## Setting the volume per atom of Si6GeSn (Pm) through the strain along [010] under uniaxial stress

At what strain along [010] under uniaxial stress does the volume per atom of Si6GeSn (Pm) come to 21.90 Å³, within 0.01 Å³? The runs below, done with PBEsol in GPAW, answer this. I should say that runs are possible at -0.75, 0, +0.75 and +1.5 % and at nothing in between.

Starting at +0.75 %, the result was 22.08 Å³. Up to now the value is too high. It is known that stretching a crystal usually gives it more volume. Following that, the search moves on to −0.75 %, where the result is 21.90 Å³. This result is close enough to 21.90 Å³, so no further runs are needed. The search took two runs in total.